Here is a search problem. For WMo7N8 (Cm), at which biaxial strain in the (010) plane does the in-plane stress come to 13.58 GPa within 2.00 GPa? The runs use SevenNet-0 in SevenNet. Keep in mind that results can be obtained for -3, -1.5, +1.5 and +3 % only, so those are the settings we can check.

As a starting point we take -1.5 %, which gives -6.44 GPa. With the result too low, we use a piece of physics: more stretching needs more tensile stress. That puts the next setting at +3 %, and the calculation gives 16.90 GPa. Since the target falls between the runs at -1.5 % and +3 %, the next setting is +1.5 %, in between. The result is 8.70 GPa. Neither +1.5 % nor +3 % gives a result within the tolerance, although the target of 13.58 GPa lies between them and they are neighbouring settings. The nearer one is +3 %, at 16.90 GPa. If we join the two results with a straight line, the target is reached at about +2.4 %.